Finding the biaxial strain in the (0001) plane that gives Cd2Hg2Te3Se (R3m) a target density

At which biaxial strain in the (0001) plane does the density of Cd2Hg2Te3Se (R3m) reach 6.860 g/cm³, within 0.009 g/cm³? We answer this with PET-MAD-S 1.6+D3(BJ) calculations in UPET 0.3.1. The available settings are -0.75, 0, +0.75 and +1.5 %, and no others can be used for a run.

We start at 0 % and obtain 6.800 g/cm³.

The current value is too low, and since stretching a crystal usually lowers its density, we choose −0.75 % for the next run. It yields 6.859 g/cm³. Since this lies within the tolerance, we stop here.